The target is a longitudinal speed of sound of 2.99 km/s, within 0.10 km/s. The candidates are 14 crystals of space group R3m. One candidate at a time is calculated with PET-OMAD-S in UPET 0.3.1. The candidates and their known mean atomic masses are listed below.

| candidate | mean atomic mass (u) |
|---|---|
| NbVCO | 43.0 |
| Al3InSb4 | 85.4 |
| Ge7Sn3 | 86.5 |
| AlGa3SbP3 | 56.4 |
| Al5Sb4As | 69.7 |
| Ca4In4Sb3As | 88.3 |
| Ge11Pb3 | 101.5 |
| BaSrAsI | 106.7 |
| Al4Sb3As | 68.5 |
| Si7SnC8 | 25.7 |
| Al3GaAs3P | 50.8 |
| Li4Ag2PbBi | 82.5 |
| Al2Ga5Sb3As4 | 76.3 |
| ZnHgSe2 | 106.0 |

This search draws on earlier results for crystals of space group R3m. In those, the longitudinal speed of sound was mostly lower when the mean atomic mass was higher. The next candidate is chosen accordingly.

Candidate one is Al5Sb4As. The calculated value is 4.73 km/s. The target is lower. Hence Ca4In4Sb3As is tried, whose mean atomic mass is higher at 88.3 u. Its value is 3.93 km/s. This is above the target. The next candidate should have a higher mean atomic mass. The choice is ZnHgSe2 (106.0 u), which gives 3.42 km/s. The value is too high. The search moves to a higher mean atomic mass. For BaSrAsI, with 106.7 u, the result is 3.05 km/s. This result meets the target of 2.99 km/s. The search ends with this crystal.